**Identification of a crystal with a specified shear modulus among crystals of space group Imm2 that contain nitrogen**

This search concerns 11 crystals of space group Imm2 that contain nitrogen, of which one with a shear modulus within 8.00 GPa of 254.93 GPa is to be found. Each candidate is evaluated separately in the unnamed code with r2SCAN. Values of formation energy from earlier calculations are given for all candidates in the following table.

<table>
<tr><th>candidate</th><th>formation energy (eV/atom)</th></tr>
<tr><td>TiSnP2N6</td><td>-0.52</td></tr>
<tr><td>ScGa2N3</td><td>-0.99</td></tr>
<tr><td>Ga5AsP3N</td><td>-0.39</td></tr>
<tr><td>Ga2InN3</td><td>-0.43</td></tr>
<tr><td>Al5AsP3N</td><td>-0.72</td></tr>
<tr><td>In5AsP3N</td><td>-0.23</td></tr>
<tr><td>VMoN2</td><td>-0.91</td></tr>
<tr><td>TaVN2</td><td>-1.31</td></tr>
<tr><td>VWN2</td><td>-0.86</td></tr>
<tr><td>YSc2In2N5</td><td>-1.19</td></tr>
<tr><td>NbMoN2</td><td>-0.90</td></tr>
</table>

For crystals of space group Imm2 that contain nitrogen, earlier results indicate that the shear modulus is mostly lower where the formation energy is higher. The candidates are chosen on this basis.

1. A first calculation for NbMoN2 gave a shear modulus of 211.89 GPa.
2. As the last result is too low, ScGa2N3, with a lower formation energy (-0.99 eV/atom), was calculated next and gave 68.72 GPa.
3. This step, with ScGa2N3, went the wrong way despite the rule of thumb, and the formation energy alone clearly does not settle the matter. The search is continued. Being below the target, the result points to a lower formation energy. For TaVN2 (formation energy -1.31 eV/atom), the calculation gave 255.31 GPa.

This is within the tolerance of the target, so this crystal is the one sought, and the search was ended after three runs.